Which of 11 crystals that contain lanthanum has a volume per atom of 35.5 Å³, within 0.7 Å³? Candidates are run in turn with PBE in VASP.

The known mean atomic mass of each candidate is listed below.

```json
[
  {"candidate": "LaTaTl3", "structure": "R-3m", "mean atomic mass (u)": 186.60},
  {"candidate": "La2ZrO3", "structure": "P6/mmm", "mean atomic mass (u)": 69.51},
  {"candidate": "La3AlN4", "structure": "P3m1", "mean atomic mass (u)": 62.47},
  {"candidate": "La2O", "structure": "P-3m1", "mean atomic mass (u)": 97.94},
  {"candidate": "LaScF2", "structure": "Fd-3m", "mean atomic mass (u)": 55.47},
  {"candidate": "KLa", "structure": "R-3m", "mean atomic mass (u)": 89.00},
  {"candidate": "La3Ir5", "structure": "Im-3m", "mean atomic mass (u)": 172.23},
  {"candidate": "NaLaMnMoO6", "structure": "P2_1", "mean atomic mass (u)": 40.88},
  {"candidate": "LaAs", "structure": "rock salt", "mean atomic mass (u)": 106.92},
  {"candidate": "CaLa2Cd3", "structure": "P6/mmm", "mean atomic mass (u)": 109.19},
  {"candidate": "La3O2", "structure": "Pm-3m", "mean atomic mass (u)": 89.75}
]
```

For crystals that contain lanthanum, earlier results link a higher mean atomic mass to a mostly larger volume per atom. The next candidate is chosen on that basis.

First candidate: La3Ir5. Calculated volume per atom: 20.6 Å³. Since the result is below target, LaTaTl3 is chosen for its higher mean atomic mass of 186.60 u. It gives 35.8 Å³. This is the crystal that was looked for, and the search ends.